The question is which biaxial strain in the (001) plane gives YTaO4 (P2_1) a minimum direct gap of 3.25 eV, to within 0.01 eV. I answered it with PBEsol calculations in VASP 6.6.1. Runs are only available at 0, +0.8, +1.6 and +2.4 %.

At +2.4 % the result is 3.10 eV.

The value from the first run, at the edge of the available settings, is too low. That leaves one direction only, and +1.6 % gives 3.15 eV.

A straight line through the last two runs reaches the target at about 0.00 %. The nearest available setting is 0 %, which gives 3.28 eV.

0 % and +1.6 % bracket the target, so +0.8 % is next. It gives 3.21 eV.

The target of 3.25 eV lies between the results for 0 % and +0.8 %, which are adjacent settings, yet neither is within the tolerance. 0 % comes closest at 3.28 eV. Linear interpolation puts the crossing near +0.34 %.

For reference, here are all the runs in the order they were made.

| strain (%) | minimum direct gap (eV) |
|---|---|
| 2.4 | 3.10 |
| 1.6 | 3.15 |
| 0 | 3.28 |
| 0.8 | 3.21 |